Which of 11 crystals of space group P31m has a shear modulus of 25.5 GPa, within 6.0 GPa? Runs with PET-OMAD-S in UPET test one candidate at a time.

Known values of mean nearest-neighbour distance from earlier calculations are given in the table for each candidate.

```
candidate,mean nearest-neighbour distance (Å)
Cd3Hg3Te2SeS3,2.588
Ta3Nb2VN6,2.036
Hf3TiSi2C6,1.990
Ga6PN5,1.983
TaWCN,2.187
Be5CdTe6,2.458
Sr3Zn6Sb5As,2.730
Al6PN5,1.931
Li2Al3AgTe6,2.742
In6PN5,2.188
MgZn3Cd2Se3S3,2.432
```

Among crystals of space group P31m, a larger mean nearest-neighbour distance mostly goes with a lower shear modulus, according to earlier results. We use this to choose the next candidate.

TaWCN is calculated first. The shear modulus is 222.5 GPa.

The result is too high. Next is a crystal with a larger mean nearest-neighbour distance: Li2Al3AgTe6, with 2.742 Å. It gives 11.9 GPa.

A linear estimate places the target near a mean nearest-neighbour distance of 2.706 Å. The next candidate is Sr3Zn6Sb5As (2.730 Å), the closest of those remaining, with a result of 16.0 GPa.

The last result is too low, so the search moves to a smaller mean nearest-neighbour distance. Cd3Hg3Te2SeS3 (2.588 Å) gives 13.4 GPa.

Cd3Hg3Te2SeS3 moved the value away from the target, against the rule of thumb. The mean nearest-neighbour distance alone does not decide the result. The search continues. With the value below the target, Be5CdTe6 is tried next for its smaller mean nearest-neighbour distance of 2.458 Å. The result is 30.1 GPa.

This crystal is the one sought. The search ends.